## Screening crystals of space group R32 for a given band gap

Which of 12 crystals of space group R32 has a band gap of 3.7 eV, within 0.2 eV? Candidates are calculated one at a time with PBE in ABINIT. Earlier calculations provide the formation energy for all candidates, as listed below.

```
candidate   formation energy (eV/atom)
LiMnC2O6                       −1.5073
ScInO3                         −2.4756
LiVC2O6                        −1.6587
MgSnO3                         −2.0115
AlInO3                         −2.1465
Ca2Si3C                        −0.1104
YGa3B4O12                      −2.3398
BaSc2B2O7                      −2.9696
K2Si3C                          0.4540
ScGaO3                         −2.5977
Ga3InB4O12                     −2.0388
AlGaO3                         −2.3634
```

Among crystals of space group R32, a higher formation energy has mostly gone together with a smaller band gap in earlier results, and the choice was made accordingly. AlInO3 is calculated first. Its band gap is 2.3 eV. The value is below the target, and BaSc2B2O7, with a lower formation energy of −2.9696 eV/atom, is tried next. It gives 4.3 eV. A straight line through the last two results puts the target at a formation energy of about −2.7227 eV/atom. Of the crystals left, ScGaO3 comes nearest, at −2.5977 eV/atom, and gives 3.7 eV. With this result the search is complete: this crystal is the one required.